We ask which of 11 crystals of four elements has an effective hole mass of 1.11 mₑ, within 0.08 mₑ. The effective hole mass is calculated with PBEsol in VASP, one candidate at a time. Each candidate's band gap is known from earlier calculations. These values are shown below.

```
candidate	band gap (eV)
Ga3B3As5N (P31m)	0.987
BaTi2PbO6 (Pmc2_1)	2.109
Al5InAs2P4 (P1)	1.344
Cs2BaSnI6 (P4/m)	1.506
In2Au2S3O3 (C2)	0.387
LaScNb2O8 (I-4)	3.458
LaYH2O4 (Pm)	3.856
LiAl4Ag3O8 (C2)	1.248
Al8Sb3As2P3 (Pm)	0.565
ZrHf2TiO8 (Cmmm)	2.582
HfZn4SnO8 (P2/m)	1.646
```

Among crystals of four elements, a larger band gap has mostly gone together with a larger effective hole mass in earlier results, and the search makes use of this.

The first candidate is ZrHf2TiO8, and its effective hole mass comes out as 2.09 mₑ. This is too high, so a crystal with a smaller band gap is chosen next: HfZn4SnO8, with a band gap of 1.646 eV. It gives 1.21 mₑ. A straight line through the last two results puts the target at a band gap of about 1.540 eV. Among the remaining candidates, Cs2BaSnI6 comes nearest, at 1.506 eV, and it gives 0.39 mₑ. The search can be summarised briefly. Its guiding rule and the values found so far indicate a band gap between 1.506 eV and 1.646 eV for the wanted crystal. No candidate left to try has a value in that window, and so the search concludes without a result. Across the three runs, the value nearest the mark was 1.21 mₑ, obtained for HfZn4SnO8.